Suppose we want the band gap of YTaO4 (P2_1) to be 3.522 eV, give or take 0.010 eV. What biaxial strain in the (001) plane is needed? Calculations with r2SCAN, using VASP, will tell us. These calculations start from crystal structures that had been relaxed with another method, namely PBEsol. Runs are possible at -2, -1, 0, +1 and +2 %, and at no other settings in between or beyond these.

We begin at 0 %, which gives 3.576 eV. This is above the target. To see which way to move, we need a second run, so we try +2 % and get 3.485 eV. The last two runs define a straight line, which crosses the target near +1.2 %. The closest setting on offer is +1 %. It gives 3.524 eV. The result is close enough to the target value of 3.522 eV, so no further runs are needed.